Among 10 crystals that contain cobalt, one is sought whose density equals 8.627 g/cm³ within 0.100 g/cm³. The candidates are calculated one after the other with HSE06 in the unnamed plane-wave code.

The mean atomic mass is known for every candidate and is given in the following table.

| candidate | structure | mean atomic mass (u) |
|---|---|---|
| Co2NiCuSn4 | C2/m | 89.4 |
| MnCoRhGe | F-43m | 72.4 |
| CoNiS2 | R-3m | 45.4 |
| V2Co | I4/mcm | 53.6 |
| CoSnPb | Ima2 | 128.3 |
| GaFeCo2 | Heusler | 60.9 |
| Al3CoNiCu | Amm2 | 43.7 |
| CoSnO3 | R-3 | 45.1 |
| FeCo | CsCl type | 57.4 |
| FeCoRuGe | F-43m | 72.1 |

Since earlier results for crystals that contain cobalt show that a higher mean atomic mass mostly accompanies a higher density, this relation serves as a guide in choosing among the candidates. The search begins with CoNiS2. Its density is calculated to be 4.640 g/cm³. To raise the result, the search moves to a higher mean atomic mass: Co2NiCuSn4, with 89.4 u, gives 8.685 g/cm³. This lies within the tolerance, and the crystal is accordingly the one sought.